Formation energy of LiNbGeO5 (Pnma) as a function of share of Nb replaced by Ta

To find the share of Nb replaced by Ta that gives LiNbGeO5 (Pnma) a formation energy of -2.281 eV/atom (within 0.003 eV/atom), we ran a series of PBE calculations in VASP. For this question, the choice is limited to 0, 25, 50, 75 and 100 %, since those are the only settings at which runs are possible.

We start at 50 %. This gives -2.298 eV/atom. That is too low, and a single run does not tell us which way to move. A second run at 0 % gives -2.265 eV/atom.

The last two runs suggest, by a straight line, a setting of about 24 %. At 25 %, the closest available, the result is -2.281 eV/atom. That meets the target within the tolerance, which ends the search after three runs.